In this part we want to find which of 14 crystals that contain gallium has a volume per atom of 24.365 Å³, within 0.600 Å³. The volume per atom is calculated for one candidate at a time with LDA in Quantum ESPRESSO. The known mean atomic mass values of the candidates are these:

```
candidate,structure,mean atomic mass (u)
Li2GaPt,F-43m,69.7
Ga2BSb3,P3m1,85.9
AlGa2P3,P3m1,43.2
ScGaInN3,C2/m,45.3
Sc2AlGaO6,P-6m2,28.3
Mn3GaN,Pm-3m,49.7
GaInN2,R-3m,53.1
GaP,NiAs type,50.3
ScAlGaN3,Imm2,30.6
GaInN2,P3m1,53.1
Sc3GaN4,Pmmm,32.6
Ga2InCu,P4/mmm,79.5
GaInSb2,P3m1,107.0
GaIn2AsP2,P3m1,72.7
```

To pick candidates, we used a trend from earlier results for crystals that contain gallium. There, a higher mean atomic mass mostly comes with a larger volume per atom.

For GaInN2 (R-3m), our first candidate, we get a volume per atom of 10.652 Å³.

Since this is too low, the next candidate should have a higher mean atomic mass. We chose GaInSb2 (107.0 u) and got 30.558 Å³.

The linear estimate from the last two results is a mean atomic mass of about 90.2 u. We chose Ga2BSb3, the nearest of those left at 85.9 u, and got 24.145 Å³.

This crystal fits the target of 24.365 Å³, and the search ends after three runs.